Finding the pressure that gives ZrHf2TiO8 (Pmm2) its desired lattice parameter c

At which pressure does the lattice parameter c of ZrHf2TiO8 (Pmm2) reach 5.098 Å, within 0.003 Å? Calculations with PBEsol in Quantum ESPRESSO 7.5 are used to answer this question. Within this study, a crystal can be computed at 0, 1.5, 3 and 4.5 GPa only.

At 0 GPa, the starting point, the calculation returns 5.163 Å.

It is well established that pressure usually shortens the lattice parameters. As the current result was too high, the setting 3 GPa was the sensible next choice, and it returned 5.119 Å.

The two latest results, joined by a straight line, suggest about 4.4 GPa. At 4.5 GPa, the closest available value, the calculation gives 5.099 Å.

The value is acceptably close to 5.098 Å, and no further runs are required.

Taken together, the runs described above are set out in the table that follows, in chronological order.

| pressure (GPa) | c (Å) |
|---|---|
| 0 | 5.163 |
| 3 | 5.119 |
| 4.5 | 5.099 |